Finding the biaxial strain in the (0001) plane that gives Si3Ge3N8 (P-6) a target band gap

The target is a band gap of 2.949 eV for Si3Ge3N8 (P-6), with a tolerance of 0.020 eV, and the setting to be varied is the biaxial strain in the (0001) plane. The calculations are done with PBE in VASP. Only the settings 0, +0.5, +1 and +1.5 % are available for the runs.

Starting at 0 %, the calculation returns 3.002 eV.

With the first run at an extreme setting and its value too high, all remaining choices lay on one side. Of these, +0.5 % was taken next. Its result was 2.891 eV.

No available setting meets the target. The neighbouring settings 0 % and +0.5 % give results on either side of 2.949 eV, but both lie outside the tolerance. Of the two, 0 % comes closer, with 3.002 eV, and a linear interpolation between them places the target at about +0.24 %.